### Which of the cadmium-doped crystals reaches the wanted maximum gap near the Fermi level

This section follows a search through 14 cadmium-doped crystals for a maximum gap near the Fermi level of 2.434 eV, with a tolerance of 0.100 eV, where each candidate was calculated in turn with r2SCAN+D3(BJ)-ATM in the unnamed plane-wave code.

The table below lists the distance to the site's neighbours of each candidate, as known from earlier calculations.

```
candidate   crystal structure                      defect  mean distance to neighbours (Å)
GaAgO2                 Pna2_1  Cd-doped, cell of 32 atoms                           2.1601
MgCu2GeTe4              I-42m  Cd-doped, cell of 32 atoms                           2.7971
MgInAg2F7                Imma  Cd-doped, cell of 44 atoms                           2.2317
AlAgS2                   P3m1  Cd-doped, cell of 36 atoms                           2.6077
Al4Se3S                  P3m1  Cd-doped, cell of 32 atoms                           2.5639
Sc4In3N7                 C2/m  Cd-doped, cell of 28 atoms                           2.3768
GaAlP2                  P-4m2  Cd-doped, cell of 32 atoms                           2.5097
Sc3InN4                P4/mmm  Cd-doped, cell of 32 atoms                           2.3439
KZn2BBr2O3                R32  Cd-doped, cell of 63 atoms                           2.1631
GaAgSe2                 I-42d  Cd-doped, cell of 40 atoms                           2.6116
InCuTe2                 I-42d  Cd-doped, cell of 32 atoms                           2.8165
ZnGa2O4                spinel  Cd-doped, cell of 56 atoms                           2.1081
ZnGeO3                    R3c  Cd-doped, cell of 40 atoms                           2.1062
CaGa2O4                spinel  Cd-doped, cell of 28 atoms                           2.1334
```

Among cadmium-doped crystals, a larger distance to the site's neighbours has mostly gone along with a smaller maximum gap near the Fermi level in earlier results, which served as a guide in this search.

The first candidate is Cd-doped Sc3InN4, whose maximum gap near the Fermi level comes out as 0.289 eV. Being too low, the result leads to Cd-doped ZnGeO3, a candidate with a smaller distance to the site's neighbours of 2.1062 Å. Its calculation gives 2.404 eV. The value is close enough to 2.434 eV to identify this crystal as the one sought, after two runs.